Target: ionisation energy of 2.607 eV, tolerance 0.100 eV, among 10 films with (100) faces. Ionisation energy is computed per candidate, using PBEsol in Quantum ESPRESSO 7.5.

For each candidate, band gap is already known from earlier calculations:

```
candidate        crystal structure    film  band gap (eV)
MgCd4Se4S(100)                Imm2   8.5 Å           1.52
In5Sb3P2(100)                 Imm2   8.9 Å           0.95
CsLaCdN2(100)               Cmc2_1   7.4 Å           0.30
GaAlN2(100)                  P-4m2   7.9 Å           1.81
TiGeO4(100)                 Pmn2_1   4.4 Å           0.96
Al2Ga2InP5(100)              I-4m2   5.9 Å           0.16
Te5Se(100)                      C2  17.6 Å           0.41
BaSrTiSnO6(100)                I-4  11.3 Å           2.51
LiGaO2(100)                 Pna2_1   8.1 Å           2.02
LaCuSeO(100)                P4/nmm   8.0 Å           1.40
```

Earlier results for films with (100) faces show that a larger band gap mostly comes with a higher ionisation energy. This guides the choice of candidate. First candidate: In5Sb3P2(100). Ionisation energy: 4.821 eV. This is too high, so a crystal with a smaller band gap comes next: CsLaCdN2(100), whose band gap is 0.30 eV. It gives 2.560 eV. That matches the target of 2.607 eV, so this crystal is the answer. Search closed after two runs.